The minimum direct gap of SrSnO3 (cubic perovskite) is to be brought to 1.5 eV, within 0.1 eV, by a suitable choice of biaxial strain in the (111) plane. The calculations use SG4 in VASP. For this question the available settings are -1.5, 0, +1.5 and +3 %. No other values can be computed.

A first run is made at 0 %. It gives 2.2 eV. The value is above the target, and a single run does not show which way to go. A second run at +1.5 % gives 1.8 eV. A linear estimate from the last two results places the target near +2.6 %, so the next run is at +3 %, the closest setting. It gives 1.5 eV. This is close enough to the target to fall within the tolerance, and the search finishes with three runs.